# Finding the biaxial strain in the (0001) plane for a target volume per atom in ZnHgSeS (P3m1)

This search concerns ZnHgSeS (P3m1) and its volume per atom. The target is 24.39 Å³, with a tolerance of 0.04 Å³. The setting to vary is the biaxial strain in the (0001) plane, and the runs use PBEsol in VASP. Calculations are available only at -0.8, 0, +0.8 and +1.6 %.

A first calculation at 0 % yields 23.89 Å³.

The last value was too low. It is known that stretching a crystal usually gives it more volume. We therefore try +1.6 %. With this setting the result is 24.37 Å³. The result lies within the tolerance. The search took two runs in total.